Our aim was to identify, among 13 crystals that contain germanium, a crystal with an effective electron mass of 0.212 mₑ to within 0.050 mₑ. Each candidate's effective electron mass was calculated in turn with LDA in Quantum ESPRESSO. Before these calculations, the crystal structures had been relaxed with PBE.

As a starting point, the minimum direct gap of each candidate, obtained in earlier calculations, is given in the table below.

```
candidate,minimum direct gap (eV)
Hf2SiGeO8 (I-4),4.476
HfPtGe (half-Heusler),0.916
SiGe3O8 (C2),3.480
ZrHfGe2O8 (I-4m2),3.993
TiPtGe (half-Heusler),1.701
CaHgGeSe3 (P-6),1.352
Hf3Ge3N8 (P-6),1.345
ZrPtGe (half-Heusler),1.587
HfSi2GeO8 (I-4m2),1.215
ZrHfSiGeO8 (I-4),4.111
Si2GePbN4O2 (P1),1.557
Si3Ge3N8 (P-6),2.839
Ge5Te3SeS (Cm),0.605
```

Among crystals that contain germanium, a larger minimum direct gap has generally gone together with a larger effective electron mass in earlier results, so the search was steered accordingly.

A first calculation, for ZrPtGe, yielded an effective electron mass of 1.130 mₑ.

Since the value lay above the target, the next candidate was Ge5Te3SeS, which has a smaller minimum direct gap of 0.605 eV, and its calculation returned 0.185 mₑ.

That matches the target of 0.212 mₑ, and the search was complete.